Finding the biaxial strain in the (001) plane that gives BaSrRuO4 (I4mm) the wanted volume per atom

The question here is what biaxial strain in the (001) plane brings the volume per atom of BaSrRuO4 (I4mm) to 14.54 Å³, to within 0.03 Å³. Calculations with PBEsol in VASP answer it. For this check, the available settings are -1, 0, +1 and +2 %, so the answer has to come from one of those.

Run 1 at +1 % comes out at 14.35 Å³. Stretching a crystal usually gives it more volume. Given that the value is too low, +2 % is the sensible next setting, and it gives 14.54 Å³. That meets the target of 14.54 Å³ within the tolerance. The search is finished.